### Finding a crystal with a set Young's modulus among crystals that contain titanium

In this section I try to find which of 12 crystals that contain titanium has a Young's modulus of 100.51 GPa to within 9.00 GPa, calculating the Young's modulus of one candidate after another with SevenNet-0 in SevenNet.

Earlier calculations provide the volume per atom of all the candidates, and these values are collected in the following table.

```
candidate,structure,volume per atom (Å³)
Ti4TaCN4,Imm2,9.9
TiRu2GeO8,Immm,10.6
MgTi2Se2S2,C2/m,19.3
Hf3TiC3N,R3m,11.8
Ti2GaCo3,P6_3/mmc,12.9
KSrTi2O6,P4/mmm,12.3
Hf2TiNbO8,Pmmm,12.1
Ca2TiNbO6,Pmm2,12.8
TiMoCN,R3m,10.0
Ti2CrN3,Immm,9.3
TiIr2RuO8,Cmm2,10.9
TiAl2Cu,P4/mmm,14.9
```

The choice of candidates was guided by earlier results for crystals that contain titanium, which show that those with a larger volume per atom mostly have a lower Young's modulus.

1. I started with MgTi2Se2S2, and its Young's modulus comes out as 80.12 GPa.
2. The value is below the target, so the search moves to a candidate with a smaller volume per atom. This is TiAl2Cu, whose volume per atom is 14.9 Å³, and it gives 106.59 GPa.

This meets the target of 100.51 GPa within the tolerance, so the search ends with this crystal after two runs.